## A screen of crystals that contain zirconium by effective hole mass

This part of the data set asks which of 13 crystals that contain zirconium has an effective hole mass of 2.27 mₑ, within 0.07 mₑ. The effective hole mass is calculated for one candidate at a time with PBEsol in VASP 6.6.1. The table below lists the band gap of each candidate, taken from earlier calculations.

```
candidate,structure,band gap (eV)
ZrHfGeO6,P3m1,2.1
ZrSn2Pb3O9,P4/mmm,1.9
BaZrAl2O6,Imm2,3.3
ZrTi3Pd4Sn4,P-43m,0.5
Zr3HfPb4O12,I4mm,2.1
ZrHf3S8,Pmm2,0.6
Sr2ZrHfO6,P4/m,3.4
ZrTi3O8,I-42m,2.5
ZrHf2Pb3O9,P4mm,2.1
Zr3HfO8,Pm,4.3
ZrHfO4,P2_12_12,4.4
Zr2HfSiO8,C2/m,2.5
Zr3SnO8,R-3,3.3
```

Among crystals that contain zirconium, earlier results suggest that a larger band gap mostly goes with a larger effective hole mass. The search uses this to choose the next candidate.

1. First, Zr3HfPb4O12 is calculated. Its effective hole mass is 0.56 mₑ.
2. That is below the target. The next candidate therefore has a larger band gap: Zr3HfO8, at 4.3 eV, which gives 2.28 mₑ.

With 2.28 mₑ, Zr3HfO8 reaches the target of 2.27 mₑ after two runs.